The question is this. At which strain along [010] under uniaxial stress does the volume per atom of ZrCr4Mo3N8 (Cm) reach 9.43 Å³, within 0.01 Å³? We answer it with calculations using PET-OMat-S in UPET. The choice is restricted. Runs are possible at -3.6, -2.4, -1.2 and 0 %, and not at values in between.

The first run, at 0 %, gives 9.50 Å³. Here the result is too high. Since stretching a crystal usually gives it more volume, we can tell where to look rather than guess. The next run uses −1.2 %, and it yields 9.43 Å³. That is close enough to 9.43 Å³, and we can stop here.